# Screening crystals of four elements for a chosen mean nearest-neighbour distance

The problem is to find which of 10 crystals of four elements has a mean nearest-neighbour distance of 2.3376 Å, within 0.0200 Å. The mean nearest-neighbour distance is calculated with PBEsol in VASP, for one candidate at a time.

Each candidate's mean atomic mass is known already, and the table below lists it.

| candidate | mean atomic mass (u) |
|---|---|
| BaCaNb2O6 (Imm2) | 45.92 |
| CaHf2SnO6 (Amm2) | 61.18 |
| VBeAg2Se4 (I-4) | 73.95 |
| Zn3Hg2SeS4 (I-4m2) | 80.45 |
| Zn4Hg2SeS5 (P3m1) | 75.16 |
| Al4In2As5N (P3m1) | 60.52 |
| Zr2HfCrF12 (R-3m) | 40.06 |
| YSc2AlN4 (Pm) | 32.73 |
| SnPbCl2O (Pmmn) | 82.56 |
| NbInPb2O6 (Amm2) | 71.81 |

Since earlier results for crystals of four elements show that a higher mean atomic mass mostly accompanies a larger mean nearest-neighbour distance, we let the mean atomic mass guide the choice.

We begin with BaCaNb2O6, for which the calculation gives 2.1412 Å. As the result is too low, we proceed to CaHf2SnO6, whose mean atomic mass of 61.18 u is higher. The calculation gives 2.1006 Å. Contrary to the guide, the value for CaHf2SnO6 departs from the target. The mean atomic mass does not account for everything, and the search is continued. Since the value is too low, the next candidate should have a higher mean atomic mass. We choose SnPbCl2O (82.56 u), which gives 2.4847 Å. A straight line through the last two results puts the target at a mean atomic mass of about 74.37 u. Of the remaining candidates, VBeAg2Se4 comes nearest (73.95 u), and it gives 2.3281 Å. The value is within the tolerance of the target, and this crystal is the one sought.